# Finding the biaxial strain in the (001) plane at which KGe3P3 (Pmc2_1) reaches a given minimum direct gap

At which biaxial strain in the (001) plane does KGe3P3 (Pmc2_1) have a minimum direct gap of 1.17 eV, within 0.02 eV? The calculations below, done with LDA in GPAW, answer this. The setup allows runs at -1.2, 0, +1.2 and +2.4 % and at no other settings.

I started at 0 %, which gives 1.33 eV. The value lies above the target. To learn which way to go, a second run was made at +2.4 %, giving 1.02 eV. From a straight line through the last two points, the target falls at about +1.2 %. At +1.2 %, the nearest setting, the result is 1.17 eV. That is close enough to 1.17 eV, so no further runs are needed.